At which strain along [110] under uniaxial stress does the volume per atom of AlNi (CsCl type) reach 12.00 Å³, within 0.01 Å³? optB88-vdW calculations in CP2K answer this. The set of possible settings consists of -2, -1, 0, +1 and +2 % and nothing in between.

We start at 0 % and obtain 12.04 Å³. We know that stretching a crystal usually gives it more volume. With the current value too high, this points to −2 %, which yields 11.95 Å³.

The last two runs, joined by a straight line, reach the target near −0.9 %. The run at −1 %, the nearest setting, returns 11.99 Å³. The result meets the target 12.00 Å³ within the tolerance, and we stop here after three runs.